At what strain along [010] under uniaxial stress does the mean nearest-neighbour distance of Mo5SiB2 (I4/mcm) reach 2.306 Å, within 0.001 Å? This is determined by calculations with PET-OMat-S in UPET 0.3.1. Runs may be made at -0.75, 0, +0.75 and +1.5 %. No other settings are possible.

At +1.5 %, the first calculation yields 2.316 Å.

It is known that stretching a crystal usually moves its atoms apart. With the current value too high, this points to +0.75 % as the next setting, which gives 2.311 Å.

By a linear estimate from the last two runs, the target lies near 0.00 %. The closest available setting, 0 %, gives 2.306 Å.

This agrees with the target of 2.306 Å within the tolerance. The search stops.